Search over share of Hf replaced by Zr for a target lattice parameter c in HfSiO4 (P2)

At what share of Hf replaced by Zr does the lattice parameter c of HfSiO4 (P2) come to 8.8423 Å, within 0.0030 Å? To answer this, we carried out SevenNet-0 calculations with SevenNet. Runs could be performed only at 0, 33.3, 66.7 and 100 %.

The search begins at 0 %, with a result of 8.8126 Å. Because the first run was made at an extreme setting and its value came out too low, the search can move in one direction only. With 66.7 %, the result is 8.8657 Å. Fitting a straight line to the last two points gives an estimate of about 37 %. The next run is at the nearest available setting, 33.3 %, and gives 8.8416 Å. This value is close enough to the target of 8.8423 Å, and no further runs are needed.